Calculations with VASP at the LDA level are employed to determine the strain along [100] under uniaxial stress at which the density of RuP2 (Pnnm) equals 6.38 g/cm³ within 0.01 g/cm³. Only the settings 0, +1, +2 and +3 % are accessible to the calculations, which restricts the comparison to these points.

The first run, at +1 %, gives 6.35 g/cm³. The result so far was too low, and since stretching a crystal usually lowers its density, the next run used 0 %, which gave 6.38 g/cm³. The result is therefore close enough to the target, and the search concluded after two runs.